# Finding the pressure that gives Li2S (antifluorite) a chosen isotopically pure lattice thermal conductivity at 300 K

The question here is which pressure brings the isotopically pure lattice thermal conductivity at 300 K of Li2S (antifluorite) to 17.59 W/(m K), with a tolerance of 0.70 W/(m K). The runs were done with PBEsol in VASP. Runs are possible only at the following settings: 0, 1.5, 3 and 6 GPa.

The first run, at 0 GPa, gives 13.80 W/(m K).

An extreme setting was used first, and the result was too low. The remaining candidates all lie on one side of it. Next is 3 GPa, with a result of 20.80 W/(m K).

A linear estimate from the last two runs puts the target near 1.6 GPa. We run at 1.5 GPa, the closest setting available, and get 17.17 W/(m K).

This meets the target of 17.59 W/(m K) within the tolerance, so no further runs are needed. In total the search took three runs.